At which biaxial strain in the (10-10) plane does the minimum direct gap of Mg2AsI (P3m1) reach 1.653 eV, within 0.004 eV? We answer this with a series of PBEsol calculations in GPAW. Because the runs could be performed only at -2.25, -1.5, -0.75 and 0 %, the search for the wanted value is restricted to these settings.

At 0 %, the initial run gives 1.567 eV. With the first run at a limit of the range and its value too low, the search could move in one direction only. It turned next to -1.5 %, and the result was 1.632 eV.

The straight line through the two latest points crosses the target at about -1.98 %, and the nearest available setting, -2.25 %, yields 1.653 eV. The value is therefore acceptable, and the search concludes after three runs in total.